Target: a lattice parameter a of 2.9818 Å within 0.0050 Å for Si3GeC2 (P3m1). Variable: pressure. Calculations: MACE-MPA-0, MACE 0.3.16. Only the settings 0, 5, 10, 15 and 20 GPa are available for calculation.

First result, at 10 GPa, is 3.0234 Å. The value so far is too high. Since pressure usually shortens the lattice parameters, the next setting is 15 GPa, on the side this indicates. It gives 3.0007 Å. The linear estimate is about 19.2 GPa, and the nearest setting available is 20 GPa. It gives 2.9796 Å. This is close enough to the target, and the search ends here after three runs.